**Determination of the biaxial strain in the (001) plane that yields a target density in CeDyFe2Si2 (P4mm)**

At which biaxial strain in the (001) plane does the density of CeDyFe2Si2 (P4mm) attain 7.569 g/cm³, within a tolerance of 0.010 g/cm³? This question is addressed by PBEsol calculations in VASP 6.6.1. The set of settings at which runs were possible comprises -1, -0.5, 0, +0.5 and +1 % and no others.

The first run, at +0.5 %, gives 7.548 g/cm³. The current value is too low. As stretching a crystal usually lowers its density, the appropriate next setting is −0.5 %, for which the calculation returned 7.644 g/cm³. Since the target is bracketed by the runs at −0.5 % and +0.5 %, an intermediate setting, 0 %, is chosen. It yields 7.597 g/cm³. The target of 7.569 g/cm³ lies between the results for 0 % and +0.5 %, which are neighbouring settings, but neither result falls within the tolerance. The closer of the two is +0.5 %, at 7.548 g/cm³. Linear interpolation between them reaches the target at approximately +0.29 %.